Selection of a crystal with a target band gap from crystals that contain niobium

The target is a band gap of 6.228 eV, within 0.200 eV, among 15 crystals that contain niobium. The band gap is obtained for one candidate at a time from HSE06@PBE calculations in GPAW. Prior to these calculations, all structures were relaxed with PBE. Prior to the search, the mean atomic mass of each candidate is known. These values are given below.

| candidate | mean atomic mass (u) |
|---|---|
| LiNbTeO6 (R3) | 36 |
| NbTlC2 (P6_3mc) | 80 |
| TaNbSe5 (Cm) | 96 |
| Na2TaNbO6 (P4/mmm) | 42 |
| Na2NbPS6 (R3) | 36 |
| Ba2NbBiO6 (Amm2) | 67 |
| TaNbB2O8 (I-4m2) | 35 |
| Li2NbBiO6 (R32) | 41 |
| Mg4NbAlO8 (I-4) | 25 |
| KNaNbSbO6 (Pmmm) | 37 |
| NbInPb2O6 (P4/mmm) | 72 |
| TaNbAl2Pb4O12 (I4/mmm) | 67 |
| Li2TaNbO6 (Fm-3m) | 38 |
| MgTaNbO6 (P4_2nm) | 44 |
| Li2NbOF5 (P3_1) | 24 |

Earlier results for crystals that contain niobium show that those with a higher mean atomic mass mostly have a smaller band gap. This guides the choice of candidates.

Starting with Ba2NbBiO6, the calculation gives a band gap of 1.772 eV.

This is too low, so a crystal with a lower mean atomic mass is taken next: Li2NbOF5, whose mean atomic mass is 24 u. It gives 6.357 eV.

This crystal is therefore the one sought, and the search ends.